## The maximum atomic spin moment of films that contain ruthenium: a targeted search

We look for a crystal among 11 films that contain ruthenium whose maximum atomic spin moment is 0.64 μB, to within 0.05 μB. Each candidate is calculated separately with PBEsol, using SIESTA. Earlier calculations already give the density of states near the Fermi level for every candidate. These values are collected in the following table.

```
candidate         crystal structure                     film  DOS within 0.2 eV of the Fermi level (states/eV per atom)
LiZn2Ru(100)                      –   7 Å, Li at the surface                                                      0.614
Al4CoPtRu2(110)              P4/mmm                    4.2 Å                                                      1.065
CoCuRu(001)                       –  11 Å, Ru at the surface                                                      1.035
Ni2Cu2Ru(001)                  C2/m                    8.1 Å                                                      1.071
V3CoRu2(110)                      –  13 Å, Co at the surface                                                      1.403
AlNiRu(001)                    Cmcm                    3.8 Å                                                      1.160
FeRu2Si(110)                Heusler                    4.2 Å                                                      1.349
TiAl2Ru2(001)                     –  14 Å, Ti at the surface                                                      0.648
Co3Ru(0001)                P6_3/mmc                    4.0 Å                                                      1.505
Zn2CdRu(100)                      –   7 Å, Cd at the surface                                                      0.600
Ta10CoRuMo8(110)                  –   9 Å, Ru at the surface                                                      0.805
```

Among films that contain ruthenium, a higher density of states near the Fermi level mostly goes with a larger maximum atomic spin moment, as earlier results show. We use this to choose which candidate to calculate.

We start with V3CoRu2(110) and obtain a maximum atomic spin moment of 1.27 μB. Too high. The next candidate should have a lower density of states near the Fermi level, so we take AlNiRu(001), whose density of states near the Fermi level is 1.160 states/eV per atom. Result: 0.81 μB. From a linear estimate through the two most recent results, the target should lie at a density of states near the Fermi level of about 1.070 states/eV per atom. The next candidate is Ni2Cu2Ru(001), with 1.071 states/eV per atom, and it gives 0.76 μB. A straight line through the two latest points gives a density of states near the Fermi level of about 0.857 states/eV per atom. The nearest candidate left is Ta10CoRuMo8(110) (0.805 states/eV per atom), which gives 0.65 μB. That meets the target of 0.64 μB, so the search stops with this crystal.